Using VASP at the G0W0@PBE level, I search for the biaxial strain in the (0001) plane that brings the minimum direct gap of Si4SnC5 (P3m1) to 2.909 eV, with a tolerance of 0.020 eV. For the crystal structures, I relied on a prior relaxation performed with PBE. For this question I was limited to -3.6, -2.4, -1.2 and 0 %.

The initial run at 0 % gives a value of 3.054 eV. My first result, obtained at one limit of the settings, exceeded the target. With only one direction left to explore, I ran -1.2 % next and obtained 2.992 eV. The last two runs, joined by a straight line, put the target at roughly -2.8 %. At -2.4 %, the nearest available setting, I find 2.902 eV. This matches the target of 2.909 eV within the tolerance, so I stopped the search after three runs.